## Volume per atom of Li2Ta3MnO8 (R3m) as a function of strain along [0001] under uniaxial stress

The workflow varies the strain along [0001] under uniaxial stress for Li2Ta3MnO8 (R3m). It stops when the calculated volume per atom is within 0.01 Å³ of 11.42 Å³. All runs use PBEsol in VASP. The available settings are limited to 0, +1, +2 and +3 %.

Run one uses 0 %. It yields 11.30 Å³.

The value so far is too low. Since stretching a crystal usually gives it more volume, the next setting is taken from the side this points to. That setting is +1 %. It gives 11.37 Å³.

A linear estimate from the last two runs puts the target near +1.7 %. The closest setting that can be used is +2 %. It gives 11.42 Å³.

This value lies within the tolerance. The search is complete after three runs.